Using VASP with HSE03, candidates from 14 crystals of three elements are calculated one by one until the band gap matches 1.569 eV within 0.100 eV. The crystal structures were relaxed beforehand with r2SCAN, a different method from the one used for these values. For every candidate, the mean atomic mass is already available:

```
candidate	structure	mean atomic mass (u)
CuPF4	R-3m	28
Mg2TeS	P4/mmm	52
ScNbO4	P-4m2	34
LaYCl6	P-6	55
AgSbO3	R-3c	56
K2SnI6	P4/mnc	106
Ga3InSb4	P3m1	101
Cu4As2Se	P-6m2	69
ZrTiO4	Pmmm	34
In5As4P	Imm2	90
Ga2SbAs3	P3m1	81
CdCN2	R-3m	38
Sr2PdSe3	Immm	86
Ga3SbAs2	P3m1	80
```

For crystals of three elements, the mean atomic mass and the band gap mostly move in opposite directions in earlier results, with a higher mean atomic mass going with a smaller band gap. The choice below follows this.

We start with Sr2PdSe3. Its band gap comes out as 0.000 eV.

The result is too low, so the search moves to a lower mean atomic mass. For AgSbO3, with 56 u, the value is 0.739 eV.

Too low. A lower mean atomic mass is needed, so CdCN2 (38 u) is next, giving 3.377 eV.

From a linear estimate based on the last two results, the target lies near a mean atomic mass of 50 u. We take Mg2TeS (52 u) and get 1.551 eV.

Here the search ends, since this is the crystal we wanted.